In this part I wanted to find out at which strain along [111] under uniaxial stress the volume per atom of In4As3P (P-43m) reaches 27.525 Å³, within 0.020 Å³. To answer this I ran calculations with MS2 in VASP. Only -0.8, 0, +0.8 and +1.6 % could be used as settings in my runs.

The first calculation was at +1.6 %, and the result was 27.875 Å³. The value so far was too high. Since stretching a crystal usually gives it more volume, I moved to 0 %, which gave 27.634 Å³.

A straight line through the last two runs reaches the target at about -0.72 %. The nearest setting I could use was -0.8 %, and it gave 27.520 Å³. Because this result is within the tolerance of the target, I did not need any further runs.